Here the goal is a maximum zone-centre phonon frequency without LO shift of 352.19 cm⁻¹, to within 10.00 cm⁻¹, and the candidates are 14 crystals that contain antimony. Using PET-OMat-S+D3(BJ) in UPET, we calculate them one at a time.

We can start from earlier results, which give the following values of bulk modulus for the candidates.

| candidate | structure | bulk modulus (GPa) |
|---|---|---|
| Bi2Sb2Se3S3 | R3m | 33.6 |
| AlGa2SbAs2 | I-4m2 | 62.1 |
| CsHgSb | P6_3/mmc | 21.1 |
| Bi3Sb5 | R3m | 38.4 |
| BiSbSe2I2 | P2_1/m | 20.1 |
| ScSb3Te2Se4 | R3m | 36.5 |
| InAlSb2 | R3m | 44.7 |
| AlGaIn2Sb4 | P-4m2 | 45.0 |
| AlGaSbP | Pmm2 | 64.7 |
| ScSbTe2S | R3m | 39.4 |
| Ga12BiSb2As3P6 | P1 | 65.0 |
| ScSbSe3 | Pnma | 52.0 |
| Ga2B2Sb2AsP | Pm | 80.0 |
| TaNbSb2 | C2 | 142.8 |

Previous results give us a rule of thumb for crystals that contain antimony. When their bulk modulus is higher, their maximum zone-centre phonon frequency without LO shift is mostly higher too, and this guides the choice.

1. The search begins with Ga2B2Sb2AsP, giving 585.54 cm⁻¹.
2. The value lies above the target. A crystal with a lower bulk modulus should help, so BiSbSe2I2 (20.1 GPa) is next, giving 202.57 cm⁻¹.
3. A linear estimate from the last two results points to a bulk modulus near 43.5 GPa. Of those still untested, InAlSb2 is closest at 44.7 GPa, and it comes out at 306.82 cm⁻¹.
4. A straight line through the last two results puts the target at a bulk modulus of about 55.4 GPa. Of the crystals left, ScSbSe3 comes closest, at 52.0 GPa, and it gives 254.05 cm⁻¹.
5. So ScSbSe3 went the wrong way. The rule of thumb does not always hold, and the bulk modulus is only part of the picture. Since the value falls short, we look for a higher bulk modulus and choose Ga12BiSb2As3P6, with 65.0 GPa. Its result is 351.56 cm⁻¹.

So this is the crystal we set out to find, and it took five runs to get there.